Screening crystals of three elements for a crystal with a given minimum direct gap

Suppose we need a crystal with a minimum direct gap of 0.8 eV, within 0.1 eV, from a set of 11 crystals of three elements. Calculations with B3LYP in VASP are done for one candidate after another. The crystal structures had been relaxed beforehand with PBE. We already know the mean atomic mass of every candidate, as the table below shows.

| candidate | structure | mean atomic mass (u) |
|---|---|---|
| TiGeO3 | cubic perovskite | 33.7 |
| Rb3PBr6 | Fm-3m | 76.7 |
| SrCeO3 | P3m1 | 55.1 |
| GaIn3P4 | P-43m | 67.3 |
| Li4AgBr5 | I4/mmm | 53.5 |
| ZrSn3S8 | R-3m | 58.7 |
| SrTiO3 | P6_3/mmc | 36.7 |
| HfSnO4 | P-4m2 | 60.2 |
| HgCdTe2 | P-4m2 | 142.1 |
| GaIn5N6 | P3m1 | 60.7 |
| Zn2TeSe | P3m1 | 84.3 |

For crystals of three elements, a higher mean atomic mass mostly goes with a smaller minimum direct gap, as earlier results show. We use this to choose among the candidates. The first candidate is HfSnO4, and its minimum direct gap comes out as 3.7 eV. The value lies above the target, so the next candidate should have a higher mean atomic mass. We choose HgCdTe2 (142.1 u) and obtain 0.8 eV. That settles the search: this crystal is the one that was looked for.